At what strain along [010] under uniaxial stress is the density of Al2SbAs (Pmn2_1) 4.008 g/cm³, to within 0.004 g/cm³? We find out with MACE-MPA-0 calculations in MACE 0.3.16. Runs are possible only at -4.5, -3, -1.5 and 0 %.

A run at 0 % opens the search with 3.955 g/cm³.

The value so far is too low. Since stretching a crystal usually lowers its density, the next run uses −1.5 %. It gives 3.981 g/cm³.

A straight line through the last two runs reaches the target near −3.1 %. The nearest available setting is −3 %, which gives 4.008 g/cm³.

This lies within the tolerance, so the search ends after three runs.

The following table gives every run, in the order it was made.

```
strain (%)	density (g/cm³)
0	3.955
-1.5	3.981
-3	4.008
```